The question is which of 11 films that contain aluminium has an ionisation energy of 6.4 eV within 0.1 eV. To answer it, we calculate the ionisation energy with PBEsol in GPAW, taking the candidates one by one.

Each candidate's band gap is already available from earlier calculations, and the table below sets these values out.

| candidate | crystal structure | film | band gap (eV) |
|---|---|---|---|
| AlH3(11-20) | R-3c | 8.8 Å | 2.09 |
| AlGaSbP(11-20) | R3m | 8.2 Å | 0.88 |
| SrCaAl4Si4(11-20) | – | 8 Å, Sr at the surface | 0.22 |
| AlGaAg2As2I2(100) | C2 | 12.3 Å | 0.92 |
| Al4GaAs5(100) | I-4 | 18.0 Å | 0.64 |
| Al5InP6(010) | Cm | 5.9 Å | 0.45 |
| Al6SbAsP4(010) | Cm | 17.9 Å | 0.51 |
| TaAlO4(001) | P2/c | 4.9 Å | 2.71 |
| Al2BiAs(11-20) | R3m | 8.5 Å | 0.63 |
| AlBN2(010) | Cm | 4.0 Å | 1.06 |
| AlAgSeS(010) | Cc | 4.1 Å | 2.53 |

Since earlier results for films that contain aluminium mostly pair a larger band gap with a higher ionisation energy, we can use the band gap to steer the search among these candidates. The first candidate is AlGaAg2As2I2(100), and the calculation gives an ionisation energy of 5.0 eV. To raise the result, a candidate with a larger band gap is selected: AlH3(11-20) (2.09 eV), giving 6.4 eV. The result lies close enough to the target of 6.4 eV, and this crystal is therefore the one sought.